Adjustment of the minimum direct gap of Mg4SiPbO8 (F-43m) through the biaxial strain in the (111) plane

Calculations with PBEsol, performed in VASP, are used to find the biaxial strain in the (111) plane that brings the minimum direct gap of Mg4SiPbO8 (F-43m) to 1.405 eV within 0.020 eV. Only the settings 0, +1, +2 and +3 % could be sampled in the runs.

The initial run is performed at +2 % and gives 1.531 eV. The result exceeds the target. The direction of change cannot be inferred from one run alone, so a second run is made at +3 %. It gives 1.413 eV. This is within the tolerance of the target, 1.405 eV, and the search was ended after two runs.